For YS (rock salt), find the share of Y replaced by Pb that gives a maximum zone-centre vibration frequency of 210.61 cm⁻¹, within 10.00 cm⁻¹. Method PET-OMAD-S, program UPET. Settings other than 0, 25, 50, 75 and 100 % cannot be run.

Start at 0 %, giving 301.43 cm⁻¹.

Since the first run already sat at an end of the range and came out too high, the search can only move the other way. 50 % gives 217.56 cm⁻¹.

This is within tolerance, and the search ends after two runs.